I wanted to find out which of 17 crystals that contain scandium had a density of 5.42 g/cm³, within 0.10 g/cm³. The candidates were calculated one at a time with MACE-MPA-0 in MACE 0.3.16. The table below gives the mean atomic mass of every candidate, which was known before the search.

| candidate | mean atomic mass (u) |
|---|---|
| YScAlN3 (Pm) | 33.81 |
| ScPO4 (Cmmm) | 23.32 |
| Mg3Sc (Imm2) | 29.47 |
| Sc2NbSbO8 (Cm) | 36.05 |
| Sc2In2As3N (I4/mmm) | 69.79 |
| ScBN2 (P3m1) | 20.95 |
| YScBN3 (Imm2) | 31.12 |
| Y2Sc2GaInN6 (C2) | 44.69 |
| GdScO3 (P3m1) | 50.04 |
| ScPb2AsO6 (Fm-3m) | 63.03 |
| ScAgPBr (R3m) | 65.93 |
| ScAlGa4In2O12 (P1) | 38.62 |
| ScAlIn2N4 (Pmmm) | 44.70 |
| LuScB2O6 (R-3) | 33.75 |
| Sc2GeSnO6 (R3) | 37.72 |
| ScNb (P-6m2) | 68.93 |
| ScIn3O6 (R3) | 48.54 |

Since earlier results for crystals that contain scandium mostly paired a higher mean atomic mass with a higher density, this was used to decide which candidate to try.

1. The first calculation was for YScBN3, and the result was 4.37 g/cm³.
2. This was too low, so a crystal with a higher mean atomic mass was chosen next: ScAlIn2N4, whose mean atomic mass was 44.70 u. It gave 6.42 g/cm³.
3. The last two results, joined by a straight line, pointed to a mean atomic mass of about 38.08 u. The next candidate was therefore Sc2GeSnO6, with 37.72 u, and it gave 4.88 g/cm³.
4. A straight line through the last two results put the target at a mean atomic mass of about 40.17 u. Of the remaining candidates, ScAlGa4In2O12 came closest, with 38.62 u, and it gave 5.39 g/cm³.

This matched the target of 5.42 g/cm³, and the search was stopped.